Among 12 crystals that contain rubidium, one with a minimum direct gap of 5.389 eV (tolerance 0.300 eV) is sought. Candidates are calculated one by one using PBEsol in FLEUR. Relaxation of the structures had been done separately with PBE. The known mean atomic mass of each candidate is listed below.

| candidate | structure | mean atomic mass (u) |
|---|---|---|
| RbSnIBr2 | P4/mmm | 98.18 |
| RbF | rock salt | 52.23 |
| Rb2GeF6 | P-3m1 | 39.73 |
| Rb2HfF6 | P-3m1 | 51.49 |
| Rb2CaMgF6 | Fm-3m | 34.93 |
| RbK3F4 | Cmmm | 34.84 |
| Rb2SnCl6 | Fm-3m | 55.82 |
| Rb3K3Ag2O2 | P-4m2 | 62.14 |
| RbH | rock salt | 43.24 |
| RbCl | rock salt | 60.46 |
| Cs3Rb2Cl5 | P4/mmm | 74.69 |
| Rb2PtBr6 | Fm-3m | 93.94 |

For crystals that contain rubidium, earlier results link a higher mean atomic mass to a mostly smaller minimum direct gap. The next candidate is chosen on that basis.

1. First candidate: RbSnIBr2. Calculated minimum direct gap: 0.294 eV.
2. Below target. The next candidate, RbF, has a lower mean atomic mass of 52.23 u and returns 5.425 eV.

This is the crystal that was looked for, and the search ends.